Question: which of 8 crystals that contain chromium has a Fermi velocity of 2.24 ×10⁵ m/s, within 0.08 ×10⁵ m/s? The Fermi velocity is calculated with PBEsol in SIESTA, one candidate at a time. Before these calculations, the structures were relaxed with PBE. Candidates and their known mean atomic mass:

```
candidate,structure,mean atomic mass (u)
NbCrN2,P-6m2,43.23
HfCrC2,R-3m,63.63
CrSb,NiAs type,86.88
CrCo2Si,Heusler,49.49
CrRe2,P-3m1,141.47
CrSe,NiAs type,65.48
NbCrN2,P3m1,43.23
CrTe,NiAs type,89.80
```

In crystals that contain chromium, the Fermi velocity is mostly higher where the mean atomic mass is higher. Earlier results show this, and we use it to choose.

First candidate: CrSe, giving 3.38 ×10⁵ m/s.

Since the result is too high, the next candidate has a lower mean atomic mass. This is NbCrN2 (P-6m2), with 43.23 u. Its result: 2.29 ×10⁵ m/s.

That is close enough to 2.24 ×10⁵ m/s. This crystal is the answer.